## Matching a required minimum direct gap within a set of crystals that contain tin

Among 12 crystals that contain tin, one is sought whose minimum direct gap equals 2.237 eV within 0.040 eV. The candidates are calculated one after the other with r2SCAN+D3(BJ) in VASP 6.6.1. The following table gives the mean atomic mass of all candidates, as known beforehand.

```json
[
  {"candidate": "Sn4TeSe4S3 (P3m1)", "mean atomic mass (u)": 85},
  {"candidate": "ZnSn3O4 (I4mm)", "mean atomic mass (u)": 61},
  {"candidate": "SnO2 (CdI2 type)", "mean atomic mass (u)": 50},
  {"candidate": "SiSnS4 (P3m1)", "mean atomic mass (u)": 46},
  {"candidate": "Pt2SnS6 (P-31m)", "mean atomic mass (u)": 78},
  {"candidate": "Sn2SeS3 (P2_1/m)", "mean atomic mass (u)": 69},
  {"candidate": "Sn4TeS7 (P3m1)", "mean atomic mass (u)": 69},
  {"candidate": "Pt2SnSe3S3 (P3m1)", "mean atomic mass (u)": 94},
  {"candidate": "SnSeS (P-3m1)", "mean atomic mass (u)": 77},
  {"candidate": "MgSnO3 (P4mm)", "mean atomic mass (u)": 38},
  {"candidate": "ZrHfSnSe6 (P3m1)", "mean atomic mass (u)": 96},
  {"candidate": "SnO2 (rutile)", "mean atomic mass (u)": 50}
]
```

The choice is guided by earlier results for crystals that contain tin: where the mean atomic mass is higher, the minimum direct gap mostly takes a smaller value. The search begins with Pt2SnSe3S3. Its minimum direct gap is calculated to be 1.084 eV. The value is too low. Taking SnO2 (CdI2 type) next, whose mean atomic mass is 50 u and thus lower, gives 2.587 eV. The last two results suggest, by a linear estimate, a mean atomic mass of about 60 u. ZnSn3O4 is closest among those left, at 61 u. It yields 2.209 eV. This lies within the tolerance, and the crystal is accordingly the one sought.